**Setting the pressure for a given band gap of NaYS2 (R-3m)**

For NaYS2 (R-3m), the pressure is to be found at which the band gap comes to 2.103 eV, with a tolerance of 0.004 eV. The runs are done with PBEsol in Quantum ESPRESSO. Only the settings 0, 0.5, 1 and 2 GPa can be used for the runs.

The first run is made at 0 GPa, and 2.148 eV is obtained. Too high a value was returned by the first run, made at an extreme setting. This left settings on a single side, of which 0.5 GPa was taken next. It gave 2.125 eV.

A straight line through the last two runs reaches the target at about 0.98 GPa. The nearest available setting, 1 GPa, gives 2.103 eV. The target of 2.103 eV is reached within the tolerance. No further settings were tried.

A complete list of the runs described above is given in the following table, in order of execution.

```
pressure (GPa),band gap (eV)
0,2.148
0.5,2.125
1,2.103
```